# Finding the shear strain between [100] and [010] that gives YSc2InN4 (P2/m) a chosen band gap

At which shear strain between [100] and [010] does the band gap of YSc2InN4 (P2/m) reach 0.663 eV, to within 0.004 eV? Calculations with PBEsol in the unnamed plane-wave code are used to find out. Runs are possible at 0, +1.5, +3 and +4.5 % and at no other settings.

The search starts at 0 %. The result there is 0.705 eV. With the first setting already at the limit of the range and its result too high, every remaining candidate lies on one side. Next in line is +1.5 %, with a result of 0.692 eV. A linear estimate from the last two runs puts the target at roughly +4.8 %. We therefore run at +4.5 %, the closest available setting, and obtain 0.624 eV. Drawing a straight line through the last two results, we expect the target at about +2.8 %. The nearest setting we can use is +3 %. It gives 0.661 eV. The result falls within the tolerance, so no further runs are needed. In all, four runs were made.